### Searching over the share of Na replaced by Cs for a wanted Debye temperature of NaCl (rock salt)

Here we search for the share of Na replaced by Cs that gives NaCl (rock salt) a Debye temperature of 221.40 K, to within 9.00 K. The calculations are done with PBEsol, using VASP. Before we look for an answer, keep in mind that calculations can only be run at a fixed set of settings, namely 0, 25, 50, 75 and 100 %.

As a starting point we choose 50 %, and the calculation gives 176.78 K.

So far the value is too low. To learn which way to move, we need a second point, and we take it at 100 %. The result is 136.06 K.

That step moved us away from the target. So we turn around and try 25 %, on the other side, which gives 216.07 K.

We have reached 221.40 K within the tolerance, and the search ends here.